Finding the biaxial strain in the (010) plane that gives Cs4VGaAs4 (I222) a chosen mean nearest-neighbour distance

Our question concerns Cs4VGaAs4 (I222): which biaxial strain in the (010) plane yields a mean nearest-neighbour distance of 2.805 Å within 0.002 Å? We proceed by running PBEsol calculations in VASP 6.6.1. Calculations are available only at -3.6, -2.4, -1.2 and 0 %, so the answer has to be one of these settings.

At 0 %, the starting point, the result is 2.820 Å. Because stretching a crystal usually moves its atoms apart and the current value is too high, the search moves to −2.4 %. The result there is 2.794 Å. From a straight line through the two latest points, the target should lie at roughly −1.4 %. A run at −1.2 %, the nearest setting to this, yields 2.806 Å. Since this is within the tolerance of the target value, the search is complete after three runs.